We want the biaxial strain in the (100) plane at which SiGe3O8 (P2) has a band gap of 4.579 eV, within 0.030 eV. To find it, runs are made with HSE06@PBE in GPAW 26.7.0. The geometries were not relaxed with the method used here but beforehand with PBEsol. A run may be requested at -2.25, -1.5, -0.75 and 0 %, but not at any other setting.

The first run, at 0 %, gives 4.375 eV.

With the first run already at an end of the range and its value too low, there was just one direction left to go. Moving that way to -0.75 % gave 4.588 eV.

Since this is close enough to 4.579 eV, the search ends at this point.